A transverse speed of sound of 1.545 km/s, within 0.090 km/s, is sought among 12 crystals that contain cadmium. Candidates are calculated one after another with SevenNet-0 in SevenNet. The mean atomic mass of each candidate is already known. It is listed below.

| candidate | structure | mean atomic mass (u) |
|---|---|---|
| MgAl2Ga2CdO8 | Imm2 | 32.7 |
| Mg2ZnCdO4 | R-3m | 36.3 |
| ZnCd4O5 | R-3m | 59.5 |
| In2CdAg5 | I4/mmm | 110.2 |
| Cd2TeSe | P-4m2 | 107.8 |
| CdGeAs2 | I-42d | 83.7 |
| ZnAl4CdO8 | F-43m | 29.6 |
| CdGeN2 | P2_1/c | 53.3 |
| Cs2CdPbBrCl5 | Pmmm | 84.3 |
| MgCdO2 | P-4m2 | 42.2 |
| MnCdS2 | I-42d | 57.9 |
| Cd7Te4Se2S | Cm | 106.2 |

For crystals that contain cadmium, earlier results link a higher mean atomic mass with a lower transverse speed of sound in most cases. The choice of the next candidate followed this rule. Mg2ZnCdO4 is calculated first. Its transverse speed of sound comes out as 3.228 km/s. The result is too high. The next crystal, Cs2CdPbBrCl5, has a higher mean atomic mass of 84.3 u. It yields 1.471 km/s. The crystal meets the condition. The search took two runs.